Suppose we want the elastic constant C12 of Nb (bcc) to be 115.57 GPa, give or take 7.00 GPa. What share of Nb replaced by W is needed? Calculations with MACE-MPA-0, using MACE, will tell us. Only the following settings are available for the runs: 0, 12.5, 62.5 and 100 %.

Starting at 100 %, we obtain 258.73 GPa. Our first run sat at one end of the range of settings, and the value it gave was too high. The only way forward is towards the other end, so we try 62.5 % next and obtain 198.03 GPa.

Using a linear estimate based on the last two runs, the target should lie at about 12 %. We try 12.5 %, the nearest available setting, which gives 137.38 GPa. We moved in the right direction, but not by enough. The next run is further on, at 0 %, and gives 120.19 GPa. That is close enough to the target of 115.57 GPa, and we can stop.